We ask at which biaxial strain in the (0001) plane the density of WTeS (R3m) reaches 9.362 g/cm³, within 0.010 g/cm³, and answer with PBE+D3(BJ) calculations in GPAW. We treat the settings as a discrete list: -0.5, 0, +0.5 and +1 %. A run at any value outside this list is not possible.

We start with 0 % and obtain 9.291 g/cm³.

The last value is too low, and stretching a crystal usually lowers its density. So we step to -0.5 %, where the calculation returns 9.357 g/cm³. We are now within the tolerance, so no further run is needed. The search takes two runs in total.